This search looks for a band gap of 1.4 eV, within 0.1 eV, among 15 crystals that contain sulfur, calculating one candidate at a time with evGW0@r2SCAN in VASP. The crystal structures were relaxed beforehand with HSE06. The table lists the known mean atomic mass of each candidate.

```
candidate     structure  mean atomic mass (u)
CdCu2SnSe2S2         Pc                  72.5
Ag2GeS3          Cmc2_1                  64.1
YCuSO            P4/nmm                  50.1
Ca2Ti2SO5          Fmm2                  28.8
La2TaNbS8            C2                  67.3
Ga2Cu2Se3S           C2                  66.9
ZrSiS4         I4_1/amd                  41.3
Mg4GaInAg2S8       Amm2                  47.1
AlAgS2            I-42d                  49.7
Be2Cd3Se4S        I-4m2                  70.3
CdCu2SnSe2S2       Amm2                  72.5
CdAg2SnTe3S          P1                 107.7
CuInS2            I-42d                  60.6
CdCu2SiSe2S2       Fmm2                  61.2
Y2Cu2SeSO2         Imma                  56.0
```

The choice draws on earlier results for crystals that contain sulfur: there, a higher mean atomic mass usually comes with a smaller band gap. First calculated is Y2Cu2SeSO2: 2.3 eV. This is too high, so the next candidate has a higher mean atomic mass: La2TaNbS8, at 67.3 u. It gives 1.5 eV. This crystal is the one sought, and the search ends.